For CuAg2Sn (Pmn2_1) I looked for the biaxial strain in the (001) plane that gives a volume per atom of 16.72 Å³, accepting a deviation of up to 0.01 Å³. The calculations were done with PBEsol in the unnamed code. Runs are available only at -1.5, -1, -0.5 and 0 %.

At -1 % the result is 16.67 Å³. The value so far is too low. Since stretching a crystal usually gives it more volume, I moved to -0.5 %, which gave 16.72 Å³. This is close enough to the target of 16.72 Å³, and the search ends after two runs.